Determination of the strain along [001] under uniaxial stress that sets the volume per atom of Na4AlAgSn2 (C2/m)

The aim is to find the strain along [001] under uniaxial stress at which Na4AlAgSn2 (C2/m) has a volume per atom of 26.09 Å³, within 0.02 Å³. The volume per atom is calculated with PBEsol in VASP. Only the settings -1, 0, +1 and +2 % are accessible to the calculations.

Run 1 is made at 0 %. Result: 25.96 Å³. So far the result is too low. It is known that stretching a crystal usually gives it more volume. The next setting is therefore +2 %, and it yields 26.23 Å³.

Fitting a straight line to the last two results puts the target near +1.0 %. The run is made at +1 %, the nearest available setting, and gives 26.09 Å³. The value is within the tolerance. The search ends.